At which strain along [001] under uniaxial stress does the volume per atom of NaMgAs (P4/nmm) reach 24.247 Å³, within 0.020 Å³? Calculations with revPBE in SIESTA 5.4.2 answer this. For this question the available settings are -1.5, -0.75, 0, +0.75 and +1.5 %. No other values can be computed.

At +1.5 %, the first run yields 24.584 Å³.
It is known that stretching a crystal usually gives it more volume. As the value obtained so far is too high, the search moves to 0 %, and the result there is 24.355 Å³.
A linear estimate from the last two results places the target near -0.71 %, so the next run is at -0.75 %, the closest setting. It gives 24.250 Å³.
The result lies within the tolerance, and the search stops here.